I search for the biaxial strain in the (100) plane that gives ZnAlInTe2S2 (C2) a volume per atom of 26.50 Å³, within 0.04 Å³. The runs use PBEsol in GPAW. I can run the calculations at -1.6, -0.8, 0, +0.8 and +1.6 % and at no other settings.

The first result, at +1.6 %, is 27.14 Å³. So far the value comes out too high. I choose 0 % next because stretching a crystal usually gives it more volume, and it gives 26.73 Å³. Drawing a straight line through the last two results, I expect the target near −0.90 %. I run the nearest available setting, −0.8 %, and get 26.51 Å³. That result is close enough to 26.50 Å³, and the search ends after three runs.